Finding the biaxial strain in the (0001) plane that gives Al3Cu2 (P-3m1) a target in-plane stress

At which biaxial strain in the (0001) plane does the in-plane stress of Al3Cu2 (P-3m1) reach 4.211 GPa, within 0.500 GPa? Calculations with r2SCAN in the unnamed plane-wave code answer this. Calculations are available only at the following settings: -1.6, -0.8, +0.8 and +1.6 %.

A first calculation at +0.8 % yields 2.244 GPa.

The value so far is too low. Since more stretching needs more tensile stress, the next run moves to +1.6 %, which gives 4.258 GPa.

That falls within the tolerance, which ends the search. It took two runs in total.